Finding the pressure that gives GeSb2Te2Se2 (Imm2) a chosen lattice parameter c

At which pressure does the lattice parameter c of GeSb2Te2Se2 (Imm2) reach 11.7522 Å, within 0.0200 Å? r2SCAN calculations in the unnamed code answer this. Runs are possible at 0, 0.5, 1 and 2 GPa, and at no other setting.

At 0 GPa, the first calculation yields 12.0661 Å. We know that pressure usually shortens the lattice parameters. With the current value too high, this points to 0.5 GPa, which yields 11.9766 Å. The last two runs, joined by a straight line, reach the target near 1.75 GPa. The run at 2 GPa, the nearest setting, returns 11.7516 Å. With this run the target 11.7522 Å is met within the tolerance. The search is complete after three runs.